Suppose a Young's modulus of 243.08 GPa is required, within 10.00 GPa. Which of 12 crystals that contain tantalum provides it? We calculate candidates one at a time, using UPET 0.3.1 with PET-OMat-S. For each candidate, the formation energy from earlier calculations is listed here.

```
candidate  structure  formation energy (eV/atom)
ZrTaSiC          R3m                      -0.587
Ta2NbMo3      P4/mmm                      -0.152
Ta3Nb2VN6         Pm                      -1.166
ZrTa6C7         R-3m                      -0.695
Ta8Ni3Pt        I4/m                      -0.282
TaMo7           P2/m                      -0.049
ZrTaNb4N6       C2/m                      -1.104
Hf3TaSiGe       Aem2                      -0.618
Ta4CN2         I-4m2                      -0.863
Ta2NbV3N6        P-6                      -1.082
Ta2MnFe       P4/mmm                      -0.223
TaNb3N4         Pmm2                      -1.163
```

Earlier results for crystals that contain tantalum show that those with a higher formation energy mostly have a lower Young's modulus. This guides the choice of the next candidate.

A first calculation on ZrTaNb4N6 returns 271.84 GPa.

Too high, then. Next is Ta2NbV3N6, whose formation energy of -1.082 eV/atom is higher, and it yields 400.57 GPa.

Here the rule of thumb fails: Ta2NbV3N6 lies further from the target, so more than formation energy matters. The search proceeds. To bring the result down, the search picks a crystal with a higher formation energy: Hf3TaSiGe (-0.618 eV/atom). It gives 240.47 GPa.

Here we have found the crystal in question, and no further run is needed.